## The volume per atom of Si2GeO6 (C2) as a function of biaxial strain in the (001) plane

To pin down the biaxial strain in the (001) plane at which Si2GeO6 (C2) had a volume per atom of 14.252 Å³, within 0.040 Å³, a series of rigid-ion Morse runs was made in LAMMPS 22 Jul 2025. Only a fixed set of settings was available for the simulations: 0, +0.8, +1.6 and +2.4 %.

A first calculation at +1.6 % yielded 14.164 Å³. The value so far was too low. Since stretching a crystal usually gives it more volume, the next run used +2.4 %, which gave 14.377 Å³. No setting hit the mark. The neighbours +1.6 % and +2.4 % bracketed 14.252 Å³, yet both missed by more than the tolerance allowed. Of the two, +1.6 % came closest, with 14.164 Å³, and a straight line through both results crossed the target near +1.93 %.